Sought: a crystal among 10 crystals that contain nitrogen whose minimum direct gap is 1.48 eV, within 0.10 eV. The minimum direct gap is obtained with RPBE in VASP 6.6.1, for one candidate at a time. Relaxation of the crystal structures had been carried out with r2SCAN in advance.

The candidates are listed below together with their known mean atomic mass.

```
candidate    structure  mean atomic mass (u)
InBN2              R3m                  38.4
AlN           wurtzite                  20.5
Ca4HfN4            P-1                  43.9
AlN        zinc blende                  20.5
ScBN2              R3m                  20.9
AlBN2              R3m                  16.5
YGaIn2N4            Cm                  55.5
GaN           wurtzite                  41.9
BN            wurtzite                  12.4
Ge3Sn3N8            C2                  49.0
```

The choice was guided by earlier results for crystals that contain nitrogen, in which the minimum direct gap is mostly smaller where the mean atomic mass is higher.

1. The first candidate is Ge3Sn3N8, and its minimum direct gap comes out as 0.75 eV.
2. With the result too low, Ca4HfN4 is taken next, as its mean atomic mass of 43.9 u is lower. It gives 1.42 eV.

The target 1.48 eV is thereby met, so this crystal was taken as the one looked for.